The biaxial strain in the (100) plane needed for a set volume per atom of SiGeSnSe6 (P2)

Runs with PBEsol in VASP 6.6.1 are to find the biaxial strain in the (100) plane at which the volume per atom of SiGeSnSe6 (P2) is 35.49 Å³, within 0.03 Å³. Settings other than -0.8, 0, +0.8 and +1.6 % cannot be run.

The first setting, 0 %, gives 35.31 Å³. Stretching a crystal usually gives it more volume. With the value too low, this points to +0.8 %, which gives 35.50 Å³. That meets the target of 35.49 Å³ within tolerance after two runs. Search complete.